I wanted to know at which pressure the mean nearest-neighbour distance of HfAu2 (I4/mmm) would come to 2.878 Å, within 0.001 Å. This was worked out with SevenNet-l3i5 calculations in SevenNet. Runs were possible only at the settings 0, 3, 6 and 9 GPa, so the calculations were limited to these values.

I started at 0 GPa, which gave 2.889 Å. At this point the value was too high. From physics, pressure usually brings the atoms closer together. Following this, 6 GPa was run next and gave 2.878 Å. Since this lay within the tolerance, no further runs were needed, and two runs had been made in total.